To find out which pressure gives Si7PbC8 (P3m1) a change in volume per atom of -2.5 %, within 0.3 %, we carry out a series of MACE-MPA-0+D3(BJ) calculations in MACE. Calculations are available only at the following settings: 4, 8, 12 and 16 GPa.

The search opens with a run at 4 GPa, which gives -1.8 %. Starting at the limit of the range, the first run gave too high a value. The remaining settings all lie on one side of it. Of these, 12 GPa comes next. Its run gives -5.0 %. The target lies between the results at 4 GPa and 12 GPa, so we try 8 GPa, which lies between them. It gives -3.4 %. The two neighbouring settings 4 GPa and 8 GPa bracket the target of -2.5 %, and neither comes within the tolerance. The nearer result belongs to 4 GPa and equals -1.8 %. Drawing a straight line between the two results suggests that the target would be reached at about 5.8 GPa.

To summarise the procedure, the runs are set out below in the order in which they were carried out.

| pressure (GPa) | change in volume (%) |
|---|---|
| 4 | -1.8 |
| 12 | -5.0 |
| 8 | -3.4 |